This search runs through 14 crystals that contain strontium, one calculation at a time, until one has a formation energy of -0.430 eV/atom, within 0.100 eV/atom. All calculations use WC in GPAW.

The mean atomic mass of every candidate is already known and is listed in the table below.

```
candidate         structure  mean atomic mass (u)
BaSrTe2O6                Pm                  57.6
BaSrF4               P4/mmm                  50.2
SrTiO3     cubic perovskite                  36.7
SrCu2O2            I4_1/amd                  49.3
SrCu2Ge2             I4/mmm                  72.0
SrCa2AsN             P4/mmm                  51.3
SrAg2Te2              P-3m1                 111.7
Sr3SeO2               P-3m1                  62.3
SrCaF4               P4/mmm                  33.9
SrCu4PbO4             I-4m2                  61.3
SrMgSi               P4/nmm                  46.7
Sr2SiO4              I4/mmm                  38.2
Sr3TeO2               P-3m1                  70.4
SrCdF4               P4/mmm                  46.0
```

Previous results for crystals that contain strontium point to a pattern. Those with a higher mean atomic mass tend to have a higher formation energy, and this pattern steers the search.

The calculation for BaSrTe2O6, the first candidate, gives -1.991 eV/atom. The last result lies below the target, which calls for a higher mean atomic mass. The candidate SrCu2Ge2, at 72.0 u, yields -0.412 eV/atom. This is close enough to the target of -0.430 eV/atom, so this crystal is the one the search was looking for, found after two runs.